At what biaxial strain in the (0001) plane does the volume per atom of ScAuGe (P6_3mc) come to 18.09 Å³, within 0.02 Å³? Calculations with PBEsol in VASP answer this. Values exist only at -1, -0.5, 0, +0.5 and +1 %, with no intermediate settings.

Run one, at 0 %, gives 18.19 Å³. The result is too high, and because stretching a crystal usually gives it more volume, the correction points toward -1 %. The run there gives 17.98 Å³. A linear estimate places the target at about -0.48 %. The run at the nearest setting, -0.5 %, yields 18.08 Å³. The result matches the target of 18.09 Å³ within the tolerance, so the search ends after three runs.

A complete list of the runs, in the order made, follows.

| strain (%) | volume per atom (Å³) |
|---|---|
| 0 | 18.19 |
| -1 | 17.98 |
| -0.5 | 18.08 |